### GaInSbAs (R3m): steering its volume per atom with the strain along [0001] under uniaxial stress

For GaInSbAs (R3m), the goal is a volume per atom of 29.206 Å³, with a tolerance of 0.040 Å³. The setting to vary is the strain along [0001] under uniaxial stress, and each run is a revTPSS calculation in VASP. The available runs cover 0, +1.5, +3 and +4.5 % and nothing in between.

At 0 %, the first calculation yields 28.698 Å³. The value so far is too low. Since stretching a crystal usually gives it more volume, the next setting to try is +3 %, which gives 29.221 Å³. The value meets the target of 29.206 Å³ within the tolerance. The search is complete after two runs. By interpolation between the runs, the setting for exactly 29.206 Å³ is roughly +2.91 %.